For Al3AsP2 (P3m1), we ask which strain along [0001] under uniaxial stress gives a minimum direct gap of 2.07 eV, with a tolerance of 0.01 eV, and answer it with PBE runs in VASP. Runs can be performed at -3.6, -2.4, -1.2 and 0 %, but not at any intermediate setting.

Our first run is at 0 % and gives 2.32 eV. Starting from an extreme setting, the first result came out too high. This leaves the settings on one side only, and the next run, with -2.4 %, yields 2.24 eV.

We moved in the right direction but fell short, and try -3.6 % next. It gives 2.07 eV. This matches the target of 2.07 eV within the tolerance, so the search ends.